For C (diamond), the minimum direct gap depends on the thickness of a hydrogen-capped film with (110) faces. We look for the setting that gives 7.823 eV, within 0.050 eV, using non-SCC DFTB+LJ in DFTB+. The available settings are limited to 3.8, 8.8, 13.8 and 18.9 Å. Other settings cannot be computed.

The first run, at 3.8 Å, gives 9.632 eV. The first setting tried was the outermost one available. The value it produced was too high. Only one direction is left open. The next run uses 8.8 Å and returns 8.202 eV. The last step went the right way but not far enough. The next run goes further, to 18.9 Å, and gives 7.722 eV. The target lies between the results at 8.8 Å and at 18.9 Å. So the next run is at 13.8 Å, between the two. It gives 7.842 eV. This is within the tolerance of the target, so the search ends after four runs.